The volume per atom of GaAlN2 (P3m1) as a function of the biaxial strain in the (0001) plane

Our aim is a volume per atom of 10.876 Å³ for GaAlN2 (P3m1), within 0.030 Å³, by choosing the biaxial strain in the (0001) plane. We find the right setting through PBEsol calculations done with Quantum ESPRESSO 7.5. Calculations can be run only at the settings -2, -1, 0, +1 and +2 %.

We start with +2 % and obtain 11.266 Å³. We know that stretching a crystal usually gives it more volume. With the current value too high, this points to 0 % as the next setting, and the run there gives 10.943 Å³.

Since the last step went the right way without going far enough, we take -2 %, further along. It yields 10.617 Å³. The runs at -2 % and 0 % lie on either side of the target, so we try -1 % in between and obtain 10.780 Å³. The search ends without a matching setting. The settings -1 % and 0 % are neighbours, and the target of 10.876 Å³ lies between their results, but neither result falls within the tolerance. The closer of the two is 0 %, with 10.943 Å³. A straight line between the two results would reach the target at about -0.4 %.

The following table gathers every run discussed so far, listed in the order in which they were performed.

| strain (%) | volume per atom (Å³) |
|---|---|
| 2 | 11.266 |
| 0 | 10.943 |
| -2 | 10.617 |
| -1 | 10.780 |